For HfB2 (P6/mmm), we want a lattice parameter a of 3.088 Å (within 0.002 Å) and ask which pressure gives it. Calculations with MS2 in GPAW 26.7.0 were used to find out. Only the settings 0, 4, 8, 12 and 16 GPa were possible for the runs.

The first run, at 4 GPa, gives 3.101 Å. Since pressure usually shortens the lattice parameters and our value was too high, it made sense to try 8 GPa next. That run gave 3.088 Å. That lies within the tolerance of the target, so no more runs are needed.